I want the pressure at which SiGe (zinc blende) has a band gap of 0.989 eV, to within 0.005 eV. The runs are HSE06@PBE calculations in GPAW. I did not relax the structures with the method used for these numbers. They were relaxed with LDA first. My calculations are restricted to 0, 2, 4 and 6 GPa, so the answer has to come from those runs.

At 0 GPa the first run gives 1.055 eV. My first run was at one end of the range of settings, and its value came out too high. That leaves only settings on one side, so I ran 2 GPa next. It gives 1.024 eV. The linear estimate from the last two runs is about 4.3 GPa. Nearest setting available: 4 GPa. Result: 0.990 eV. This is close enough to 0.989 eV, and the search ends.